## GaN (wurtzite): finding the pressure that gives the wanted linear thermal expansion coefficient at 300 K

The question here is which pressure gives GaN (wurtzite) a linear thermal expansion coefficient at 300 K of 2.69 ×10⁻⁶/K, within 0.02 ×10⁻⁶/K. I calculated it with PET-OMAD-S in UPET 0.3.1. I have 0, 4, 8 and 12 GPa to choose from when setting up runs, and nothing in between.

I began with 0 GPa and got 4.39 ×10⁻⁶/K. The next run uses 4 GPa and gives 3.23 ×10⁻⁶/K. I chose it because the first run, made at the extreme setting, gave a result that was too high, so only settings on one side were left. Still short of the target in the same direction. At 8 GPa the result is 2.70 ×10⁻⁶/K. That meets the target: 8 GPa, with 2.70 ×10⁻⁶/K, after three runs.